The question addressed here is at which pressure the density of TaGaPb2N4 (P4mm) reaches 10.86 g/cm³, within 0.03 g/cm³. It is answered by PBEsol calculations in Quantum ESPRESSO. Runs can be performed at 0, 3, 6 and 9 GPa and at no other settings.

The initial run is made at 6 GPa and yields 10.67 g/cm³. The current value is too low. It is known that pressure raises the density. The search therefore moves to 9 GPa, which yields 10.88 g/cm³. With this result inside the tolerance, the search ends.